Search over biaxial strain in the (100) plane for a chosen density of MnAlFe2 (Heusler)

The question is which biaxial strain in the (100) plane brings the density of MnAlFe2 (Heusler) to 6.912 g/cm³, within 0.010 g/cm³. Each run uses PET-OMat-S in UPET. Only the settings -1, 0, +1 and +2 % are available for runs.

The first run, at 0 %, gives 7.009 g/cm³. It is known that stretching a crystal usually lowers its density. With the current value too high, the next setting is +1 %, giving 6.911 g/cm³. The result lies within tolerance, and the search is complete after two runs.